Among 11 crystals that contain tellurium, we seek one with a maximum zone-centre phonon frequency without LO shift of 171 cm⁻¹ within 8 cm⁻¹. The maximum zone-centre phonon frequency without LO shift is calculated for one candidate at a time with LDA in the unnamed plane-wave code.

The following table gives the bulk modulus of the candidates, taken from previous calculations.

| candidate | bulk modulus (GPa) |
|---|---|
| Zn6TeSe3S2 (P3m1) | 71.4 |
| TeSO6 (R-3) | 151.2 |
| ZnCd3Te4 (P-43m) | 48.3 |
| ZnCd2Te2Se (Imm2) | 52.6 |
| Zn5CdTe6 (C222) | 59.3 |
| ZnHg2Te3 (Imm2) | 49.6 |
| Mg6TeSe3S2 (P3m1) | 50.7 |
| Cd6TeSe3S2 (P3m1) | 57.5 |
| FeRuTe4 (P2/m) | 122.7 |
| Hg3TeS2 (I4/mmm) | 77.0 |
| Hg6TeSe3S2 (P3m1) | 57.2 |

Earlier results for crystals that contain tellurium show that those with a higher bulk modulus mostly also have a higher maximum zone-centre phonon frequency without LO shift. This tendency guides the choice of candidates.

We begin with Hg6TeSe3S2, for which the maximum zone-centre phonon frequency without LO shift comes out as 260 cm⁻¹. This result is too high, so a crystal with a lower bulk modulus is chosen next: ZnCd3Te4, with a bulk modulus of 48.3 GPa. It gives 174 cm⁻¹. Its result meets the target of 171 cm⁻¹, so this is the crystal that was looked for.